Which of 12 films with (010) faces has an electron affinity of 4.975 eV, within 0.070 eV? We calculate the electron affinity one candidate at a time with LDA in GPAW 26.7.0. The crystal structures used here had been relaxed beforehand with PBEsol. From earlier calculations, the band gap is already known for every candidate:

| candidate | crystal structure | film | band gap (eV) |
|---|---|---|---|
| CsInSe3(010) | P2_1/c | 11.8 Å | 1.5 |
| MgSnO2(010) | P2_1/m | 7.0 Å | 1.7 |
| AlIn2P3(010) | Cc | 12.2 Å | 1.2 |
| BaSrI2F2(010) | P2_1/m | 9.1 Å | 4.0 |
| Si5Ge(010) | Imm2 | 5.8 Å, H-capped | 1.4 |
| Si2GeN4(010) | P2_1/m | 7.4 Å | 1.0 |
| Al3InAs4(010) | Cm | 8.2 Å | 1.1 |
| In4Te3O3(010) | Cm | 6.3 Å | 0.5 |
| Bi3SbTe4Se2(010) | Cm | 8.6 Å | 0.4 |
| Bi2Sb2Te3Se3(010) | C2/m | 4.2 Å | 1.2 |
| AlGaInP3(010) | Imm2 | 7.9 Å | 1.1 |
| Bi2Se3(010) | Pnma | 4.1 Å | 1.0 |

Among films with (010) faces, a larger band gap has mostly gone with a smaller electron affinity in earlier results. We use that to guide the choice. The search begins with In4Te3O3(010). Its electron affinity is 5.059 eV. The result is too high, so the next band gap should be larger. Si2GeN4(010) has 1.0 eV. It gives 4.986 eV. That matches the target of 4.975 eV, and the search ends after two runs.